This section looks for one among 11 crystals that contain oxygen with an effective electron mass of 0.379 mₑ, within 0.050 mₑ. Candidates are calculated one at a time with PBEsol in SIESTA 5.4.2. Earlier calculations give the band gap for every candidate. They are listed below.

```
candidate,band gap (eV)
ZrHfTi2O8 (Pm),2.8
Zr2HfO6 (P-3m1),3.3
Ba2TiPbO6 (Fm-3m),1.2
TiO2 (fluorite),1.1
CdTiO3 (R-3),3.0
MgZnSn6O8 (P1),0.9
MgZn4O5 (C2/m),1.5
LaY2AlO6 (P3m1),3.2
Sr2ScNbO6 (P4/mmm),0.6
TaNbO5 (Pmn2_1),1.8
Li2O (antifluorite),4.9
```

For crystals that contain oxygen, a larger band gap mostly goes with a larger effective electron mass. The search uses this as a guide.

The first calculation is for MgZnSn6O8. Its effective electron mass is 0.484 mₑ. The result is too high. The next candidate is Sr2ScNbO6, with a smaller band gap of 0.6 eV. It gives 0.409 mₑ. So this crystal meets the target of 0.379 mₑ. The search stops.